Calculations with PBEsol in GPAW are used to determine the pressure at which SiGe (P3m1) has a mean nearest-neighbour distance of 2.382 Å, within 0.002 Å. Calculations are available only at 0, 1, 2 and 4 GPa, so the question can be answered only for these settings.

At 0 GPa, the initial calculation yields 2.392 Å. As the result is too high and pressure usually brings the atoms closer together, the search moves to 1 GPa. That run gives 2.382 Å. The result is close enough to the target value of 2.382 Å, so the search ends after two runs.